**CaO (rock salt): setting the minimum direct gap by pressure**

Using CP2K with LDA, runs for CaO (rock salt) at different values of pressure are made until the minimum direct gap comes within 0.01 eV of 3.67 eV. Runs can be done at 0, 4, 8 and 12 GPa only.

Run 1, at 0 GPa, comes out at 3.77 eV. With the starting run at the edge of the range and its value too high, all remaining candidates lie on one side. Result for 8 GPa: 3.70 eV. A straight line through the last two runs reaches the target near 11.4 GPa. The nearest available setting is 12 GPa, which gives 3.66 eV. Close enough to 3.67 eV. Done after three runs.